### Search among crystals that contain yttrium for a target bulk modulus

Which of 14 crystals that contain yttrium has a bulk modulus of 44.53 GPa, within 6.00 GPa? Candidates are calculated one after another with PET-OMAD-S in UPET 0.3.1. The table below lists the mean nearest-neighbour distance of every candidate, as obtained in earlier calculations.

```
candidate  structure  mean nearest-neighbour distance (Å)
YNbSi2        Pmc2_1                                 2.57
YSc3InN5        I4mm                                 2.23
Y2MgB6          R-3m                                 2.09
KYAg10        P6/mmm                                 2.84
YRu2P2        I4/mmm                                 2.48
YSc2AlN4        C2/m                                 2.19
Y3Mg2Al        P-3m1                                 3.17
YAu2Sn       Heusler                                 3.00
Y2AsPO8        I-4m2                                 1.75
Y2Ge2O7         C2/m                                 1.84
Y2BiAs        P4/mmm                                 3.00
YScN2           P3m1                                 2.22
CsYS2           R-3m                                 2.91
K3La2YTe6       C2/m                                 3.20
```

For crystals that contain yttrium, earlier calculations indicate that the bulk modulus is mostly lower where the mean nearest-neighbour distance is larger. Candidates are selected with this in mind.

First, KYAg10 is calculated. Its bulk modulus is 78.69 GPa.

Too high. A larger mean nearest-neighbour distance is chosen next, that of Y3Mg2Al (3.17 Å), which yields 46.74 GPa.

With two runs made in total, this crystal is identified as the one sought.